For Hg2SeS (P3m1), the aim was to find the biaxial strain in the (0001) plane at which the in-plane stress came to 0.976 GPa, to within 0.200 GPa. This was done by calculations with PET-OMat-S, using UPET. Calculations could be performed at -2.4, -1.2, +1.2 and +2.4 %, and at these settings alone.

A first run was made at -1.2 %. It gave -0.969 GPa. So far the result had been too low. It is known that more stretching needs more tensile stress. The search therefore moved to +2.4 %, and this gave 1.810 GPa. A straight line through the last two runs reached the target at about +1.3 %. The nearest available setting was +1.2 %, which gave 0.930 GPa. The result was therefore close enough to the target of 0.976 GPa, and no further runs were made.